**Searching among crystals of space group R3m for a target density**

Calculations with PBE in Quantum ESPRESSO are used to identify which of 9 crystals of space group R3m has a density of 5.17 g/cm³, to within 0.09 g/cm³. They are done one candidate at a time.

Each candidate's mean atomic mass is available beforehand and is shown in the table.

```json
[
  {"candidate": "Ga5BiSb4", "mean atomic mass (u)": 104.5},
  {"candidate": "MgAl2O4", "mean atomic mass (u)": 20.3},
  {"candidate": "MgCdSe2", "mean atomic mass (u)": 73.7},
  {"candidate": "Ge3C", "mean atomic mass (u)": 57.5},
  {"candidate": "Y4GaN5", "mean atomic mass (u)": 49.5},
  {"candidate": "BaHfBiSb", "mean atomic mass (u)": 161.6},
  {"candidate": "SrZrNi2Sb2", "mean atomic mass (u)": 90.0},
  {"candidate": "Hf4SeS7", "mean atomic mass (u)": 84.8},
  {"candidate": "MgSnBi2", "mean atomic mass (u)": 140.2}
]
```

In earlier results for crystals of space group R3m, the mean atomic mass and the density mostly rise together: a higher mean atomic mass goes with a higher density. This is used to select the next candidate. We begin with SrZrNi2Sb2, which gives 6.63 g/cm³. Too high. We move to a lower mean atomic mass and take Y4GaN5, whose mean atomic mass is 49.5 u. The result is 4.80 g/cm³. A straight line through the last two results puts the target at a mean atomic mass of about 57.7 u. Of the remaining candidates, Ge3C comes nearest (57.5 u), and it gives 5.36 g/cm³. The search is therefore concluded without a crystal that meets the target of 5.17 g/cm³. On the evidence collected and by the search rule, the mean atomic mass of the wanted crystal should lie between 49.5 u and 57.5 u. No candidate that has not yet been computed lies in this range. Of the crystals examined, Ge3C came closest, with 5.36 g/cm³.